For AlIn3O6 (R3), the biaxial strain in the (0001) plane that gives a mean nearest-neighbour distance of 2.033 Å, within 0.002 Å, is sought with PET-OMat-S calculations in UPET. Only the settings -1.6, -0.8, 0, +0.8 and +1.6 % are available for runs.

Run one: 0 %, with 2.017 Å. So far the result is too low, and stretching a crystal usually moves its atoms apart. The search therefore moves to +0.8 %: 2.025 Å. A linear estimate from the last two runs puts the target near +1.60 %. The closest setting, +1.6 %, yields 2.033 Å. The result lies within tolerance, and the search is complete after three runs.